Screening of crystals that contain silicon for a set minimum direct gap

Among 15 crystals that contain silicon, a crystal with a minimum direct gap of 5.81 eV, within 0.30 eV, is sought. Each minimum direct gap comes from a GLLB-SC calculation in GPAW, done one candidate after another. The crystal structures had been relaxed with PBEsol before these calculations.

The table lists the mean atomic mass of each candidate, which is already known.

```
candidate          mean atomic mass (u)
Si5Ge (P3m1)                      35.51
SiGe (wurtzite)                   50.36
Si7Sn3 (Imm2)                     55.27
Ge2SiN4 (Cc)                      32.77
Si3N4 (Fd-3m)                     20.04
TiSi2O6 (C222)                    22.23
HfSi5N8 (I-4)                     30.78
SiSn3O8 (P2)                      42.68
Si3As4 (P31c)                     54.85
SnSiO4 (I4_1/amd)                 35.13
Mg4Hf2SiGeN8 (P1)                 41.69
SiGeO4 (P2)                       27.45
Mg2SiO4 (spinel)                  20.10
Si3GeO8 (C2/m)                    23.74
Li2SiO3 (Cmc2_1)                  14.99
```

Guiding the choice here is a trend from earlier results for crystals that contain silicon, in which a higher mean atomic mass mostly comes with a smaller minimum direct gap.

The first candidate is Mg2SiO4, with a minimum direct gap of 8.74 eV.

Since the result is too high, SnSiO4 is chosen for its higher mean atomic mass (35.13 u). It gives 4.77 eV.

Drawing a straight line through the last two results points to a mean atomic mass of about 31.19 u. HfSi5N8, with 30.78 u, is nearest among those left and gives 5.65 eV.

With the target of 5.81 eV met within the tolerance, this crystal is the one that was looked for.